# Screening crystals of space group R3m for a target effective electron mass

Which of 10 crystals of space group R3m has an effective electron mass within 0.030 mₑ of 0.400 mₑ? Candidates are calculated one by one with r2SCAN in VASP. The table lists the band gap of each candidate, taken from earlier calculations.

| candidate | band gap (eV) |
|---|---|
| Al3Ga2Sb5 | 0.9 |
| Cs2SnI3Br3 | 0.9 |
| K2BrClO6 | 4.8 |
| AgNO3 | 1.9 |
| Al2GaInSb4 | 0.4 |
| YSc2AlN4 | 0.6 |
| BaSr2Nb2O8 | 5.0 |
| SiGeSn2O8 | 3.2 |
| NaGeI3 | 1.2 |
| B2SbP | 0.5 |

In earlier results for crystals of space group R3m, the band gap and the effective electron mass mostly rise together: a larger band gap comes with a larger effective electron mass. This is used to select candidates.

The first calculation, for Al3Ga2Sb5, yields an effective electron mass of 0.076 mₑ. To bring the value up, SiGeSn2O8 is calculated next, with a larger band gap of 3.2 eV. It yields 0.407 mₑ. The value falls inside the tolerance. This is the crystal the search was for.